# Searching films that contain boron for a target net spin moment per atom

Here I try to find, out of 11 films that contain boron, one whose net spin moment per atom is 0.8 μB within 0.1 μB. Each candidate is calculated separately with PBE in the unnamed code. From earlier calculations, I already have the density of states near the Fermi level for every candidate:

| candidate | crystal structure | film | DOS within 0.2 eV of the Fermi level (states/eV per atom) |
|---|---|---|---|
| Fe3CoB2(110) | Fmm2 | 7.2 Å | 0.769 |
| VFeB2(010) | Amm2 | 9.0 Å | 0.644 |
| FeNiB2(100) | I-4m2 | 5.9 Å | 0.571 |
| Ti3BSe2(001) | – | 9 Å, B at the surface | 0.729 |
| Mn2AlB2(100) | Cmmm | 10.1 Å | 0.507 |
| TiFeB2(100) | Pmn2_1 | 4.5 Å | 0.663 |
| FeCo3B2(110) | Fmm2 | 5.5 Å | 0.908 |
| FeB(010) | Pnma | 4.4 Å | 0.889 |
| FeCoB2(010) | P2_1/m | 7.5 Å | 0.607 |
| MnFeB8(110) | P2/m | 7.5 Å | 0.323 |
| Mn2WB4(010) | Immm | 4.6 Å | 0.606 |

Among films that contain boron, those with a higher density of states near the Fermi level have mostly shown a larger net spin moment per atom in earlier results. I relied on this when selecting candidates.

I start with Mn2WB4(010), whose net spin moment per atom comes out at 0.6 μB.

Since the value is below the target, I choose Ti3BSe2(001), whose density of states near the Fermi level is higher at 0.729 states/eV per atom. Its result is 0.1 μB.

The result for Ti3BSe2(001) moved away from the target, against the rule of thumb, so the density of states near the Fermi level is not all that counts. I continue the search. Since the value is below the target, I choose FeCo3B2(110), whose density of states near the Fermi level is higher at 0.908 states/eV per atom. Its result is 1.0 μB.

A linear estimate from the last two results points to a density of states near the Fermi level near 0.868 states/eV per atom. The closest remaining candidate is FeB(010), at 0.889 states/eV per atom, which gives 0.8 μB.

So this crystal is the one I was looking for, found after four runs.